### Setting the in-plane stress of In5Sn (C2/m) by biaxial strain in the (010) plane

The aim is to find the biaxial strain in the (010) plane at which In5Sn (C2/m) has an in-plane stress of 0.432 GPa to within 0.040 GPa, using PBEsol in VASP 6.6.1. Calculations can only be run at the following settings: -1.5, -0.75, +0.75 and +1.5 %.

The first run, at -0.75 %, gives -0.394 GPa. The value so far is too low. Since more stretching needs more tensile stress, the next run uses +1.5 %, which gives 0.451 GPa. That is within the tolerance of the target, so the search stops here. Interpolated between the runs, +1.449 % would give 0.432 GPa exactly.